**Setting the lattice parameter a of TaSbO5 (I4mm) through the choice of pressure**

Task: find the pressure at which TaSbO5 (I4mm) has a lattice parameter a of 5.302 Å ± 0.001 Å, using SevenNet-0 in SevenNet 0.13.0. Runs can be done only at 0, 1.5, 3, 4.5 and 6 GPa.

A first calculation at 0 GPa yields 5.313 Å.

The value so far is too high. Since pressure usually shortens the lattice parameters, the next setting is 3 GPa, which gives 5.302 Å. The result is close enough to 5.302 Å, and the search ends here.